Which of 10 crystals that contain aluminium has a band gap of 2.2 eV, within 0.1 eV? The band gap is calculated for one candidate at a time with HSE06@PBE in GPAW 26.7.0. The structures were relaxed with PBEsol before these calculations.

The mean atomic mass of each candidate is listed below. These values are already known.

```
candidate      structure  mean atomic mass (u)
SrAl2SnO6            R32                 35.63
Al4Sb3P            P-43m                 63.02
AlHO2             Pmn2_1                 15.00
AlB2N3              Imm2                 15.10
Al2InSb2As            Cm                 81.20
AlGaIn2P4          P-42m                 56.28
Al4Ga4SbAs7           Pm                 64.56
TaNbAl2Pb4O12     I4/mmm                 67.43
AlIn3N4            P-43m                 53.43
Al4SbAs3           I-42m                 56.81
```

The candidates are crystals that contain aluminium. In earlier results for such crystals, a higher mean atomic mass mostly went with a smaller band gap. This rule guides the search.

1. The search starts with AlGaIn2P4, whose band gap is 2.0 eV.
2. The result is below the target, so a crystal with a lower mean atomic mass comes next. This is AlIn3N4, with 53.43 u. Its result is 1.5 eV.
3. The rule of thumb fails for AlIn3N4, since the result moved away from the target. More than the mean atomic mass plays a role. The search goes on. Since the value falls short of the target, SrAl2SnO6 is chosen next for its lower mean atomic mass of 35.63 u. Result: 2.2 eV.

This crystal meets the target of 2.2 eV. The search stops here.